### Searching among crystals that contain copper for a given density

Among 8 crystals that contain copper, one is sought whose density equals 17.974 g/cm³ to within 0.200 g/cm³. Candidates are calculated one by one with PBE in VASP.

The candidates and their known mean atomic masses are listed here.

\begin{tabular}{lrr}
\hline
candidate & structure & mean atomic mass (u) \\
\hline
Tl2CuPb2O6 & I4/mmm & 89 \\
BaCu3Ru4O12 & Im-3 & 46 \\
CoCu2 & CdI2 type & 62 \\
InCu2Sb & Pmma & 91 \\
Ti6CoCu & P-6m2 & 51 \\
Mg3CuO4 & C2/m & 25 \\
CuIr2 & I4/mmm & 149 \\
FeCoCuPb & F-43m & 96 \\
\hline
\end{tabular}

Earlier results for crystals that contain copper show that those with a higher mean atomic mass mostly have a higher density. This guides the choice.

For the first candidate, Mg3CuO4, the calculated density is 4.301 g/cm³. Since the value is too low, the search moves to a higher mean atomic mass. CuIr2, with 149 u, gives 17.849 g/cm³. This crystal fulfils the condition. The search ends after two runs.